**The density of states near the Fermi level of films with (311) faces and the search for a target value**

The question is which of 12 films with (311) faces reaches a density of states near the Fermi level of 1.479 states/eV per atom, with a tolerance of 0.050 states/eV per atom. PBEsol calculations in Quantum ESPRESSO 7.5 test one candidate at a time.

Earlier calculations give the mean nearest-neighbour distance of each candidate, as listed below.

```
candidate    crystal structure                     film  mean nearest-neighbour distance (Å)
Co2Pd7(311)                  –  10 Å, Co at the surface                                2.565
Al(311)                      –  11 Å, Al at the surface                                2.811
CoSi2(311)            fluorite                    9.6 Å                                2.271
Cu3Pt(311)          Cu3Au type                    6.6 Å                                2.497
Cu(311)                    fcc                    9.7 Å                                2.466
Al2Pt(311)        antifluorite                   10.7 Å                                2.488
Cs2Sr9(311)                  –   8 Å, Cs at the surface                                4.112
Sr(311)                      –   8 Å, Sr at the surface                                3.960
Fe2Pd7(311)                  –  10 Å, Fe at the surface                                2.587
Cu2Pd7(311)                  –  10 Å, Cu at the surface                                2.608
CoCu2(311)            fluorite                    4.9 Å                                2.365
Pd(311)                      –  10 Å, Pd at the surface                                2.687
```

Among films with (311) faces, a larger mean nearest-neighbour distance mostly goes with a higher density of states near the Fermi level, according to earlier results. The choice of candidate follows this. First up is Cu3Pt(311), with a result of 0.420 states/eV per atom. The value falls short, so the next candidate has a larger mean nearest-neighbour distance: Sr(311) (3.960 Å), giving 1.494 states/eV per atom. This crystal is the one that was looked for, so the search ends here.